So here's the problem: of 16 crystals of four elements, which one has an effective hole mass of 0.486 mₑ, to within 0.050 mₑ? We'll compute the effective hole mass one candidate at a time, with PBEsol in VASP.

The table below lists the minimum direct gap for every candidate, taken from earlier calculations.

| candidate | structure | minimum direct gap (eV) |
|---|---|---|
| CdSiH2O4 | Pm | 2.569 |
| KLaZr2O6 | I-42m | 3.717 |
| K2ScCuI6 | Fm-3m | 1.698 |
| Cs2Tl2Br3Cl3 | Fmm2 | 1.090 |
| AlB2Sb2As | P3m1 | 1.207 |
| Li2Ga2TeSe3 | C2 | 1.951 |
| MgSc2HfO6 | Imm2 | 3.014 |
| MgCd5Se4S2 | P3m1 | 0.763 |
| AuMo2SbO8 | P2 | 0.915 |
| CsRbPb2Br6 | P4/mmm | 1.420 |
| NaTi2BiO6 | R3 | 2.741 |
| Cs2LiBiCl6 | Fm-3m | 3.912 |
| Na3CaYSe4 | P-43m | 2.667 |
| Mg2Be4P3N | Cm | 0.553 |
| LiHgAs3O6 | R3 | 2.120 |
| NaLiAl2S4 | C222_1 | 3.437 |

So for crystals of four elements, the earlier results suggest a rule: when the minimum direct gap is larger, the effective hole mass is mostly larger too. We use that to pick candidates.

The first candidate is NaLiAl2S4, which gives 1.074 mₑ.

We're over the target, so the next candidate should have a smaller minimum direct gap. CdSiH2O4 has 2.569 eV, and it comes out at 1.264 mₑ.

Against what the rule of thumb suggests, CdSiH2O4 takes us further from the target, which shows the minimum direct gap isn't the whole story. We're over the target, so the next candidate should have a smaller minimum direct gap. Cs2Tl2Br3Cl3 has 1.090 eV, and it comes out at 0.491 mₑ.

Since the result is within the tolerance of the target value, this is the crystal we wanted.